Among 11 crystals that contain bromine, I looked for one with a band gap of 4.5 eV, within 0.2 eV. I calculated the band gap with PBE in VASP, one candidate at a time. For reference, this table shows the volume per atom of each candidate from earlier calculations.

| candidate | structure | volume per atom (Å³) |
|---|---|---|
| Zn2SbBr | R-3m | 24.33 |
| RbPb2PBr2 | P-6m2 | 33.50 |
| KAu2Br3 | Cmcm | 41.66 |
| CsTlBrCl | P4mm | 43.20 |
| Ta4PBr | P4mm | 20.02 |
| K3IBr2 | P-3m1 | 40.49 |
| Li6Br3N | Fm-3m | 18.27 |
| SrSbBr | Fmmm | 34.50 |
| K5BrCl4 | R-3m | 33.49 |
| Cs3IBr2 | P-6m2 | 53.62 |
| CsKBr2 | R-3m | 43.80 |

I chose candidates using a trend from earlier results for crystals that contain bromine. Within this group, a larger volume per atom is mostly accompanied by a larger band gap. For the first candidate, Li6Br3N, I obtained 2.2 eV. Since the result was too low, the next candidate needed a larger volume per atom. I chose K5BrCl4, with 33.49 Å³, and got 4.5 eV. That matches the target of 4.5 eV within the tolerance, which makes this crystal the one sought. The search took two runs.